Calculations with Stillinger-Weber in LAMMPS 22 Jul 2025 were used to determine the biaxial strain in the (0001) plane for which CdHgSeS (P3m1) reaches a mean nearest-neighbour distance of 2.566 Å, within 0.001 Å. The available runs are restricted to -1, 0, +1 and +2 %, and intermediate settings were not computed.

We started at 0 %, which gives 2.559 Å. The value so far is too low, and since stretching a crystal usually moves its atoms apart, the next run moved to +2 %, which gave 2.572 Å. From a straight line through the two latest points, the target should lie at about +1.1 %. The closest setting, +1 %, gives 2.566 Å. This lies within the tolerance around the target of 2.566 Å, so the search ends after three runs.